The task is to find, among 9 bismuth-doped crystals that contain arsenic, a crystal with a change in volume per atom of 1.9 %, within 0.1 %. Candidates are calculated one after another with PBEsol in GPAW 26.7.0. Values of the distance to the site's neighbours from earlier calculations are available for all candidates and are listed below.

```
candidate    crystal structure                                                                defect  mean distance to neighbours (Å)
AlGa2As3                  Imm2  Bi-doped, +0.75% biaxial strain in the (001) plane, cell of 30 atoms                           2.6568
Ga3AlAs4                  P3m1                                            Bi-doped, cell of 32 atoms                           2.6289
As3P                      R-3m                                            Bi-doped, cell of 32 atoms                           2.7516
Nb2AsC                P6_3/mmc                                            Bi-doped, cell of 32 atoms                           2.7976
Al2GaIn3As6               P3m1                                            Bi-doped, cell of 36 atoms                           2.7958
GaAlAs2                     Cm   Bi-doped, −0.8% biaxial strain in the (100) plane, cell of 32 atoms                           2.6189
CdAs2                   I4_122                                            Bi-doped, cell of 24 atoms                           2.8238
Li2Mg3As2Se             P4/mmm                                            Bi-doped, cell of 32 atoms                           2.8042
B5Sb2AsP2                  R3m                                            Bi-doped, cell of 30 atoms                           2.2610
```

The choice is guided by earlier results for bismuth-doped crystals that contain arsenic, which show that those with a larger distance to the site's neighbours mostly have a larger change in volume per atom.

1. The search opens with Bi-doped AlGa2As3. Its change in volume per atom is 1.4 %.
2. The result falls short of the target. The next candidate therefore has a larger distance to the site's neighbours: Bi-doped Al2GaIn3As6 (2.7958 Å), which gives 1.6 %.
3. The value is below the target, which points to a larger distance to the site's neighbours. Accordingly, Bi-doped CdAs2 (distance to the site's neighbours 2.8238 Å) is calculated and gives 1.9 %.

This agrees with the target of 1.9 % within the tolerance, which identifies the crystal sought after three runs.